Picking out one of the crystals of three elements by its lattice thermal conductivity at 300 K

Which of these 10 crystals of three elements has a lattice thermal conductivity at 300 K of 40.78 W/(m K), within 3.00 W/(m K)? We find out by calculating lattice thermal conductivity at 300 K for one candidate after another with PBEsol in VASP. Earlier calculations give us the transverse speed of sound for each candidate, listed here:

| candidate | structure | transverse speed of sound (km/s) |
|---|---|---|
| Mg3ZnS4 | P-43m | 2.9 |
| BNO4 | I-4 | 5.7 |
| CaMgS2 | P4/mmm | 4.1 |
| Zn3Te2Se | Imm2 | 2.1 |
| Al5Sb3P2 | R3m | 3.0 |
| Sr6HfO8 | Fm-3m | 3.3 |
| Al6P5N | P31m | 4.4 |
| B2PN | Pmc2_1 | 8.2 |
| Mg3BeSe4 | P-43m | 2.4 |
| InAlN2 | Pmc2_1 | 3.8 |

Looking at earlier results for crystals of three elements, we see that a higher transverse speed of sound usually comes with a higher lattice thermal conductivity at 300 K. That tells us where to look.

We begin with BNO4 and get a lattice thermal conductivity at 300 K of 71.02 W/(m K).

Since the result is above the target, we pick Al6P5N with its lower transverse speed of sound of 4.4 km/s. That gives 42.60 W/(m K).

That's within the tolerance of the target, so we have found our crystal.